We seek a crystal with a Debye temperature of 216.49 K, within 10.00 K, among 11 crystals that contain chromium. Each candidate is calculated in turn with PET-OMat-S, using UPET.

The table below lists the volume per atom for each candidate. These values come from earlier calculations.

| candidate | structure | volume per atom (Å³) |
|---|---|---|
| Ta5CrC3N3 | Imm2 | 11.489 |
| Hf4NbCrN6 | P-3m1 | 11.044 |
| MnCr2CoB2 | Cm | 9.010 |
| TaCrC2 | P-6 | 10.579 |
| Cr6AlSiC4 | P-6m2 | 10.095 |
| VCrTe3 | R-3 | 24.658 |
| CrWP2 | P3m1 | 13.552 |
| CrW3 | Fm-3m | 15.115 |
| TaNb2Cr3N6 | P31m | 12.023 |
| CrW3CN3 | P3m1 | 9.907 |
| HfTiCrN3 | I4mm | 10.229 |

Among crystals that contain chromium, a larger volume per atom mostly goes with a smaller value of the Debye temperature, according to earlier results. The search uses this relation.

For the first candidate, TaNb2Cr3N6, the Debye temperature is 347.22 K. The target lies below this value. The next crystal should have a larger volume per atom, and CrW3, at 15.115 Å³, is chosen. Its result is 367.71 K. The rule of thumb fails for CrW3, whose result lies further from the target. Other factors besides the volume per atom must play a role. The search proceeds. Since the result is too high, a candidate with a larger volume per atom is chosen. VCrTe3 has a volume per atom of 24.658 Å³ and gives 215.41 K. It meets the target of 216.49 K within the tolerance. The search ends after three runs.